The question is at which pressure the basal-plane Drude plasma energy of Ti (hcp) reaches 3.83 eV, within 0.01 eV. Calculations with r2SCAN in the unnamed plane-wave code are used to answer it. Calculations are available only at 0, 1.5, 3 and 4.5 GPa.

The search begins at 1.5 GPa, which yields 3.88 eV. The value so far exceeds the target. To find the direction, a second run is made at 3 GPa, which gives 3.92 eV. A linear estimate based on the two most recent runs gives about -0.4 GPa. The nearest setting available is 0 GPa, and the result there is 3.84 eV. This meets the target of 3.83 eV within the tolerance. Three runs were needed in total.